We search 12 crystals of space group P31m that contain phosphorus for one with a band gap of 0.7 eV (to within 0.1 eV), calculating candidates one by one with HSE06@PBE in GPAW 26.7.0. The crystal structures were relaxed beforehand with PBE.

The mean atomic mass is already known for each candidate and is listed below.

| candidate | mean atomic mass (u) |
|---|---|
| Al5InP6 | 36.3 |
| AlGa2In3P6 | 58.1 |
| Ga6P5N | 48.9 |
| Al6Sb3As2P | 59.0 |
| Al3Ga3Sb3As2P | 69.7 |
| Al5GaP6 | 32.5 |
| AlGa2B3P3N3 | 27.8 |
| Al2GaB3P3N3 | 24.3 |
| Al6Sb3AsP2 | 55.3 |
| GaB5P6 | 25.8 |
| Al3GaIn2P5N | 45.8 |
| Al3GaIn2P6 | 47.2 |

Since earlier results for crystals of space group P31m that contain phosphorus mostly pair a higher mean atomic mass with a smaller band gap, we choose candidates accordingly.

Our first calculation, for Al5InP6, yields 2.6 eV. The result is above the target. Next is Al3Ga3Sb3As2P, with a higher mean atomic mass of 69.7 u, giving 0.7 eV. This crystal is the one we were looking for, and the search ends here after two runs.